# Finding the strain along [0001] under uniaxial stress that gives ScTe (NiAs type) the required basal-plane Drude plasma energy

This search finds the strain along [0001] under uniaxial stress that brings the basal-plane Drude plasma energy of ScTe (NiAs type) to 2.701 eV, with a tolerance of 0.020 eV. All runs were done with r2SCAN in the unnamed code. Keep in mind that the calculations are available at -2.4, -1.2, 0, +1.2 and +2.4 % and at no other settings.

Run 1 is at 0 % and yields 2.595 eV. This falls short of the target, but the direction of change is not yet known. A run at -1.2 % gives 2.462 eV.

Drawing a straight line through the last two results, the target falls at about +1.0 %. The nearest setting we can use is +1.2 %. It gives 2.706 eV. This falls inside the tolerance, so no further runs are needed. In total the search took three runs.